This section searches 13 crystals that contain strontium for a heat capacity at 300 K of 23.99 J/(K·mol of atoms), with a tolerance of 0.20 J/(K·mol of atoms). Each candidate is calculated in turn with PET-OMAD-S using UPET 0.3.1.

The table below lists each candidate together with its mean atomic mass, which is known beforehand.

```
candidate,mean atomic mass (u)
Sr3PbO (Pm-3m),97
Sr4H4Br3Cl (I4mm),52
Sr2Ge (Pnma),83
BaSr2Hg3 (P-3m1),152
SrCu2Si2 (I4/mmm),54
SrCa2SbN (P4/mmm),61
SrCu2Se2 (I4/mmm),75
Sr3CaO4 (Pm-3m),46
SrSi (Cmcm),58
BaSr3 (Fm-3m),100
BaSrMo2O8 (I-4),45
BaSrTe2 (P4/mmm),120
SrCuO2 (P4/mmm),46
```

Earlier results for crystals that contain strontium show that those with a higher mean atomic mass mostly have a higher heat capacity at 300 K. This guides the choice of candidates.

1. First, Sr3CaO4 is calculated, giving a heat capacity at 300 K of 23.23 J/(K·mol of atoms).
2. Because the result is too low, SrSi is calculated next. Its mean atomic mass of 58 u is higher, and it yields 23.95 J/(K·mol of atoms).

With this result the search for a crystal matching 23.99 J/(K·mol of atoms) is complete.